The search looks among 11 crystals that contain nitrogen for one with a minimum direct gap of 0.784 eV ± 0.080 eV. Candidates are calculated one by one with rev-vdW-DF2 in Quantum ESPRESSO 7.5.

Earlier calculations give the volume per atom of each candidate, listed below.

| candidate | structure | volume per atom (Å³) |
|---|---|---|
| GaBN2 | Pmm2 | 11.4 |
| InBAsN | Amm2 | 19.8 |
| GaAlN2 | Pmma | 15.4 |
| ScN | zinc blende | 14.4 |
| B3PN2 | P-6m2 | 11.5 |
| AlB3N4 | Pm | 7.6 |
| HgPI2N | Amm2 | 31.9 |
| AlB3N4 | C2/m | 10.0 |
| AlB5P2N4 | P3m1 | 11.6 |
| CuBiNF | P3m1 | 17.0 |
| B3PN2 | Cm | 9.7 |

For crystals that contain nitrogen, earlier results indicate that the minimum direct gap is mostly smaller where the volume per atom is larger. The choice of candidates follows this trend.

1. The search begins with AlB3N4 (C2/m), which gives 2.787 eV.
2. Since the value is above the target, the next candidate has a larger volume per atom: InBAsN at 19.8 Å³, giving 0.746 eV.

This value matches the target of 0.784 eV within the tolerance, so the search ends with this crystal.